## A target minimum direct gap among crystals that contain arsenic

Among 13 crystals that contain arsenic, one with a minimum direct gap of 2.40 eV is sought, within 0.06 eV. The minimum direct gap comes from HSE06@PBE runs in GPAW, one candidate after the other. The crystal structures were relaxed beforehand with PBE. Known mean atomic mass of the candidates:

```
candidate     structure  mean atomic mass (u)
GaAlAs2           P-4m2                    62
Cs3SbAsI9          P3m1                   124
Ga6AsP5            P3m1                    54
ZnGeAsP      I2_12_12_1                    61
Sr3BAsO3       P6_3/mmc                    50
Al3Ga3As5N         Pmm2                    57
Al5GaAs4P2           Cm                    47
Al3Ga2As3P2        Imm2                    51
AlGa3As3P          Amm2                    61
NbPbAsO6           P312                    52
Al3BAs4           P-4m2                    49
Al4Sb2AsP            Pm                    57
AlGa2As3             Cm                    65
```

Among crystals that contain arsenic, a higher mean atomic mass has mostly gone with a smaller minimum direct gap in earlier results. The choice follows this trend. Starting with Ga6AsP5 gives 1.67 eV. The last result is too low. A lower mean atomic mass points to Al3BAs4 (49 u), which gives 1.60 eV. Al3BAs4 goes against the rule of thumb: its result lies further from the target. The mean atomic mass alone does not decide. The search goes on. Since the value is too low, Al5GaAs4P2 is tried next for its lower mean atomic mass of 47 u. It gives 2.36 eV. This is the crystal that was looked for, so the search ends.